## Selection by band gap among crystals that contain gallium

The search concerns which of 13 crystals that contain gallium has a band gap of 0.73 eV to within 0.10 eV. Candidates are evaluated one by one using PBEsol in GPAW 26.7.0. The crystal structures had been relaxed beforehand with PBE.

The candidates are listed below together with their known mean atomic masses.

| candidate | structure | mean atomic mass (u) |
|---|---|---|
| ScAl2GaSiO8 | Cm | 25.0 |
| Ga2InN3 | Imm2 | 49.4 |
| AlGaIn2N4 | Fmm2 | 47.8 |
| GaInSb2 | Ima2 | 107.0 |
| Ga2AsP | P3m1 | 61.3 |
| Al3Ga2As3P2 | Cm | 50.7 |
| ScGa3O6 | R3 | 35.0 |
| Sc2Ga2SiO8 | C2/m | 29.6 |
| AlGaCu2O4 | C2/m | 36.0 |
| GaIn4As4P | Cm | 86.0 |
| AlGa3Sb3P | Cm | 79.1 |
| GaTlSe2 | I222 | 108.0 |
| V2GaN | P6_3/mmc | 46.4 |

Earlier results for crystals that contain gallium show that a higher mean atomic mass mostly goes with a smaller band gap, and this trend is used to guide the choice of candidates.

A value of 2.96 eV is obtained for Sc2Ga2SiO8, the first candidate. The value exceeds the target, so a candidate with a higher mean atomic mass is chosen. For AlGa3Sb3P (79.1 u), 0.00 eV is obtained. A straight line through the last two results places the target at a mean atomic mass of about 66.9 u. Of the remaining candidates, Ga2AsP (61.3 u) lies closest and gives 0.68 eV. This crystal is therefore the one sought, and the search was ended after three runs.